For ZnTe (zinc blende), the question is which share of Zn replaced by Be gives a mean nearest-neighbour distance of 2.48 Å, to within 0.01 Å. It is answered with r2SCAN+D3(BJ)-ATM calculations in the unnamed plane-wave code. Calculations are restricted to 0, 25, 50, 75 and 100 %, with no values in between.

At 50 %, the first result is 2.50 Å. This lies above the target, and one point gives no direction. A second run at 0 % returns 2.63 Å. Since the step went the wrong way, 75 % is tried next. It gives 2.47 Å. That is close enough to 2.48 Å, and the search finishes here.